I want to know at what share of Ge replaced by Si the energy of mixing of Ge (diamond) comes to −40.55 meV/atom, within 10.00 meV/atom, and I determine this from GFN1-xTB calculations run in tblite. Only the following settings can be run: 0, 12.5, 62.5 and 75 %.

The first run, at 12.5 %, gives −19.14 meV/atom. This is above the target, but one run alone does not show the trend. The second run, at 0 %, gives 0.00 meV/atom. That step went the wrong way, so I switched to 62.5 % on the other side. It gives −68.48 meV/atom. No setting meets the target. The target of −40.55 meV/atom lies between the results for 12.5 % and 62.5 %, which are neighbours, but neither is within tolerance. The closest is 12.5 % with −19.14 meV/atom. A straight line between the two results reaches −40.55 meV/atom at about 34 %.